### The volume per atom of In2B3N5 (Fmm2) as a function of pressure

For In2B3N5 (Fmm2), we need the pressure at which its volume per atom comes to 11.159 Å³ within 0.020 Å³. We find it with vdW-DF-cx runs in SIESTA 5.4.2. Any run has to use one of 0, 0.5, 1 and 1.5 GPa.

At 0 GPa, the first result is 11.294 Å³.

Next comes 0.5 GPa, chosen because pressure lowers the volume per atom and the value so far is too high. This run gives 11.170 Å³. That is close enough to the target of 11.159 Å³, and the search stops here.